## Search among crystals that contain cerium for a given shear modulus

The question is which of 12 crystals that contain cerium has a shear modulus of 89.9 GPa, within 3.0 GPa. The shear modulus is calculated with PET-OMat-S in UPET, one candidate after the other.

For each candidate, the volume per atom is known from earlier calculations. The table shows these values.

```
candidate	structure	volume per atom (Å³)
CeFeCoGe2	I-4m2	16.51
CeFeIrP2	I-4m2	15.52
CeFeNiSi	Cmcm	16.18
LiCeBi	half-Heusler	27.13
Ce4Cu2AgAu	Pmmm	21.99
Ce2Br3Cl3	Pm	29.22
CeGa2Co2	I4/mmm	16.70
CeYZn2Cu2P4	Pc	18.22
LaCeB8C4	I4/mmm	9.30
CeCrRu	Imma	17.23
CeYCo4Si4	C2/m	14.90
CeCo2GeSn	I4mm	18.33
```

Earlier results for crystals that contain cerium show that those with a larger volume per atom mostly have a lower shear modulus. This guides the choice. First we calculate LaCeB8C4. The shear modulus is 93.7 GPa. Above the target, so we move to a larger volume per atom. CeYCo4Si4 has 14.90 Å³ and gives 88.7 GPa. This crystal is the match. The search took two runs.